# Finding the pressure that gives Sb (Pm-3m) a chosen volume per atom

For Sb (Pm-3m), a volume per atom of 29.9 Å³ is targeted, with a tolerance of 0.1 Å³. The pressure is varied, and each setting is calculated with RPBE in VASP. The search is restricted to 0, 0.5, 1 and 1.5 GPa, since runs are possible at these settings alone.

A first calculation is made at 1 GPa. It yields 30.2 Å³.

It is known that pressure lowers the volume per atom. With the current value too high, this fixes the side on which the next setting lies. The run at 1.5 GPa gave 29.9 Å³.

This result lies within the tolerance, so the search ends here.